Calculations with HSE06 in VASP are used to find out at which share of O replaced by Se the median optical transition energy of MgO (rock salt) equals 7.18 eV, to within 0.30 eV. No run can be made at settings other than 0, 25, 75 and 100 %.

A first run is made at 0 %. It gives 13.55 eV.

Because the first run was made at an extreme setting and came out too high, every remaining choice lies on one side of it. The workflow therefore moves to 25 %, and this run returns 9.89 eV.

The last step helped without going far enough, so the search goes on to 75 %. There the result is 7.37 eV.

This value matches 7.18 eV within the tolerance, which ends the search.